Control of the strain along [110] under uniaxial stress to set the effective hole mass of SrSn2PbO6 (I-42m)

Objective: the strain along [110] under uniaxial stress at which SrSn2PbO6 (I-42m) has an effective hole mass of 1.38 mₑ, to within 0.01 mₑ. Method: PBE as implemented in GPAW. Calculations are available only at the following settings: -1.5, -1, -0.5 and 0 %.

The search starts at -0.5 %, giving 1.43 mₑ. The value exceeds the target, and the direction of change is not yet known. A run at 0 % gives 1.48 mₑ. A straight line through the last two runs reaches the target at about -1.00 %. The nearest available setting, -1 %, gives 1.38 mₑ. This meets the target of 1.38 mₑ within tolerance, and the search stops.